The question here is at which strain along [0001] under uniaxial stress the density of KNbO3 (R3m) reaches 4.436 g/cm³, within 0.006 g/cm³, and we answer it with PBE calculations in Quantum ESPRESSO. We're limited here, because the only settings available for a run are -2, -1, 0, +1 and +2 %.

We start at 0 %, which gives 4.465 g/cm³. What we have so far is too high. Physics helps here: stretching a crystal usually lowers its density. Following that, the next setting is +2 %, and it gives 4.404 g/cm³. From the last two runs, a straight line suggests about +1.0 %. So +1 % is next, being the nearest we have, and it comes out at 4.435 g/cm³. That is within the tolerance of the target, so the search stops here.